Which biaxial strain in the (001) plane gives SiGeSn2O8 (Cmm2) a band gap of 2.791 eV, within 0.010 eV? Runs with HSE06@PBE in GPAW 26.7.0 are carried out until this is settled. The geometries entering these calculations come from an earlier relaxation with PBE. Only the settings -1, 0, +1 and +2 % can be used in the calculations.

The run at 0 % serves as a starting point and gives 2.940 eV.

This lies above the target. A second run at -1 % is needed to establish the direction, and it gives 3.034 eV.

From the last two runs, a linear estimate gives about +1.6 %. The next run is made at +2 %, the setting closest to it, with the result 2.792 eV.

Since this is within the tolerance, the search is complete.